At which strain along [1-100] under uniaxial stress does the volume per atom of W4SeS7 (P3m1) come to 18.087 Å³, within 0.010 Å³? We answered this with PET-OMat-S+D3(BJ) calculations in UPET. Only 0, +0.8, +1.6 and +2.4 % are available as settings for the runs.

The run at 0 % gives 17.902 Å³. The current result is too low. Because stretching a crystal usually gives it more volume, the search moved to +0.8 %, which gave 17.994 Å³. A straight line through the last two runs reaches the target at about +1.61 %. The nearest available setting is +1.6 %, which gives 18.085 Å³. The search stops here, since the result matches 18.087 Å³ within the tolerance.

The table below lists all runs in the order in which they were made.

| strain (%) | volume per atom (Å³) |
|---|---|
| 0 | 17.902 |
| 0.8 | 17.994 |
| 1.6 | 18.085 |